# Screening crystals that contain phosphorus for a target transverse speed of sound

To find which of 13 crystals that contain phosphorus had a transverse speed of sound of 3.023 km/s (tolerance 0.090 km/s), I calculated the transverse speed of sound candidate by candidate using SIESTA with LDA. I started from the volume per atom values that earlier calculations had produced for the candidates:

| candidate | volume per atom (Å³) |
|---|---|
| ZrCoP (half-Heusler) | 14.712 |
| In3CuP2Te2 (P-4m2) | 26.968 |
| GaInP2 (P-4m2) | 22.439 |
| Ga2InAs2P (P3m1) | 23.363 |
| CsCd4P3 (R-3m) | 24.061 |
| In3AuP2Te2 (P-4m2) | 28.445 |
| Na3P (P6_3/mmc) | 21.960 |
| Zr2PC (P4/mmm) | 15.204 |
| Al4AsP3 (P-43m) | 20.742 |
| LiIn3P2Te2 (P-4m2) | 27.811 |
| AlGaBiP (Pmm2) | 25.213 |
| TaNbP2 (Imm2) | 15.263 |
| GaP (zinc blende) | 19.872 |

Earlier results for crystals that contain phosphorus showed that those with a larger volume per atom mostly had a lower transverse speed of sound, so I used that to guide the choice.

First I calculated In3CuP2Te2. Its transverse speed of sound was 2.163 km/s.

Since the value was too low, I went for GaInP2, with a smaller volume per atom of 22.439 Å³. It came out at 3.043 km/s.

The result was within the tolerance, so the search among the crystals ended here after two runs.